This section shows how to search a set of 11 crystals that contain phosphorus for an estimated Vickers hardness of 5.76 GPa, within 0.08 GPa. The estimated Vickers hardness of each candidate is calculated in turn with PBE in the unnamed code. Earlier calculations have already given the formation energy of every candidate. These values are collected in the following table.

```
candidate             formation energy (eV/atom)
AlGa4P5 (I-4m2)                           −0.473
In4PN3 (P-43m)                             0.157
Al5InAs5P (Cm)                            −0.459
Al5InSbAs3P2 (P1)                         −0.415
Al4SbAs2P (Amm2)                          −0.399
Ga6SbAs2P3 (C2)                           −0.325
AlIn2AsP2 (P3m1)                          −0.325
Ga3As2P (I-4m2)                           −0.369
AlIn3Sb2P2 (Cm)                           −0.188
Al3In3Sb2AsP3 (Pmm2)                      −0.276
AlGa2In3As3P3 (P31m)                      −0.278
```

To choose among the candidates, we can draw on earlier results for crystals that contain phosphorus. In these, crystals with a higher formation energy mostly have a lower estimated Vickers hardness. For the first run we choose AlGa2In3As3P3, and obtain 4.88 GPa. Since the value is too low, the next candidate should have a lower formation energy. We take Al5InSbAs3P2 (−0.415 eV/atom) and find 5.44 GPa. The result lies below the target. We therefore turn to AlGa4P5, which has a lower formation energy of −0.473 eV/atom, and obtain 7.60 GPa. Because this is too high, the next run is for Al5InAs5P, a crystal with a higher formation energy (−0.459 eV/atom). It yields 5.76 GPa. This crystal meets the target within the tolerance, which concludes the search.